Among 13 crystals of space group C2/c that contain oxygen, one with a minimum direct gap of 1.6 eV, within 0.2 eV, was sought. Candidates were calculated one after another with r2SCAN, using the unnamed plane-wave code. The volume per atom of each candidate, known from earlier calculations, was as follows.

| candidate | volume per atom (Å³) |
|---|---|
| NaMgGaO3 | 11.60 |
| ScAlO3 | 9.42 |
| CO2 | 6.90 |
| NaMgBO3 | 9.89 |
| LaBiO4 | 14.86 |
| MgH2SeO5 | 10.74 |
| MgH2SO5 | 9.88 |
| LuTaO4 | 11.83 |
| LiNbO3 | 12.01 |
| Ca2In2O5 | 13.69 |
| AsO2 | 10.44 |
| MgTeH2O5 | 11.86 |
| KAgSiO3 | 13.97 |

The search was guided by a trend seen earlier for crystals of space group C2/c that contain oxygen: where the volume per atom was larger, the minimum direct gap was mostly smaller.

For the first candidate, CO2, the result was 6.3 eV. A candidate with a larger volume per atom was needed because the result was too high. Ca2In2O5, with 13.69 Å³, gave 1.7 eV. With this result the crystal sought was found, and no further candidates were calculated.